The question is which of 11 single layers has an effective electron mass of 0.28 mₑ, within 0.05 mₑ. The effective electron mass is calculated with revPBE in GPAW, one candidate after the other. The structures used here come from an earlier relaxation with PBEsol.

Earlier calculations give the band gap of every candidate. The values are listed below.

| candidate | band gap (eV) |
|---|---|
| MnPbI2Cl2 | 2.010 |
| BiSbAs2Te3Se3 | 0.677 |
| HfSe2 | 0.445 |
| SbAs3Te3Se3 | 0.666 |
| Bi3SbTe3Se3 | 0.923 |
| Bi2SbAsTe3Se3 | 0.860 |
| HfSn2S6 | 1.109 |
| HfS2 | 1.160 |
| Pb3ICl5 | 3.018 |
| HfO2 | 4.957 |
| Ba3ICl5 | 5.071 |

In earlier results for single layers, the band gap and the effective electron mass mostly rise together. A larger band gap points to a larger effective electron mass. This guides the search.

First we calculate Pb3ICl5. The effective electron mass is 0.42 mₑ.

The result is above the target. Next is MnPbI2Cl2, whose band gap is smaller, at 2.010 eV. It gives 2.30 mₑ.

The result for MnPbI2Cl2 does not follow the rule of thumb. So band gap does not explain everything. The search continues. To lower the result, HfSe2 is taken next, with a smaller band gap of 0.445 eV. It gives 0.31 mₑ.

This is the one that was looked for. The search stops after three runs.